Which of the crystals that contain palladium has the maximum atomic spin moment we are after?

Among 10 crystals that contain palladium, we calculate the maximum atomic spin moment of one candidate at a time with PBE in SIESTA 5.4.2, looking for one within 0.07 μB of 3.38 μB. The table below collects the density of states near the Fermi level of each candidate, taken from earlier calculations.

| candidate | structure | DOS within 0.2 eV of the Fermi level (states/eV per atom) |
|---|---|---|
| Mn2CoPdSb2 | R3m | 0.5 |
| FeNiPdRh | Pmmm | 0.7 |
| MnCoPdPt | Pmm2 | 0.8 |
| Co2NiPd | Cmmm | 1.2 |
| CoPd | WC type | 1.0 |
| CoNiPdPt | Pmmm | 1.5 |
| Fe2NiPdB2 | Fmm2 | 0.7 |
| MnCoPd2 | Pmmm | 0.8 |
| Fe2CoPd | Cmmm | 0.9 |
| FePd3 | Pmmn | 0.6 |

The choice is guided by a pattern seen earlier in crystals that contain palladium. Those whose density of states near the Fermi level is higher mostly have a smaller maximum atomic spin moment. We start with Fe2CoPd, which comes out at 2.86 μB. Since the value falls short, we look for a lower density of states near the Fermi level and choose FeNiPdRh, with 0.7 states/eV per atom. Its result is 3.21 μB. A linear estimate from the last two results points to a density of states near the Fermi level near 0.6 states/eV per atom. Of those still untested, FePd3 is closest at 0.6 states/eV per atom, and it comes out at 3.37 μB. This is the crystal we were looking for.